For SiGe (wurtzite), which biaxial strain in the (0001) plane gives a volume per atom of 20.37 Å³, within 0.04 Å³? We answer this with calculations in VASP, using PBEsol. A run may be requested at -2.4, -1.6, -0.8 and 0 %, but not at any other setting.

A first calculation at 0 % yields 21.21 Å³. So far the result is too high. Given that stretching a crystal usually gives it more volume, the setting on the side indicated is -1.6 %, and it yields 20.64 Å³. A straight line through the last two runs reaches the target at about -2.36 %. The nearest available setting is -2.4 %, which gives 20.36 Å³. The result falls within the tolerance, so no further runs are needed. In all, three runs were made.